Effective electron mass of Sc2TeSe2 (single layer) tuned by biaxial strain in its plane

Task: find the biaxial strain in its plane at which the effective electron mass of Sc2TeSe2 (single layer) reached 1.13 mₑ, within 0.02 mₑ. Calculations were run with PBE+SOC in the unnamed code. Only the settings 0, +1.2, +2.4 and +3.6 % were available for runs.

The first run, at 0 %, gave 0.74 mₑ. The first run had used a setting at one end of the range, and its result was too low. Only settings on one side were left, so +2.4 % came next. It gave 0.96 mₑ. The last two results, joined by a straight line, put the target near +4.3 %. The next run was at +3.6 %, the closest available, and gave 1.14 mₑ. This result was close enough to the target of 1.13 mₑ, within the tolerance, and the search was finished.